The task was to set the pressure so that HfSe2 (CdI2 type) had a maximum zone-centre phonon frequency without LO shift of 231.24 cm⁻¹, within 0.60 cm⁻¹. Calculations with PBE+D3(BJ) in VASP answered it. The answer had to come from runs at 0, 1, 2 and 4 GPa. Those were the only settings allowed.

First we tried 2 GPa. That gave 225.20 cm⁻¹.

The value lay below the target. One run could not tell us which way to move. At 4 GPa, we got 231.45 cm⁻¹.

This lay within the tolerance of the target, so we stopped.

The runs, interpolated, put exactly 231.24 cm⁻¹ at about 3.93 GPa.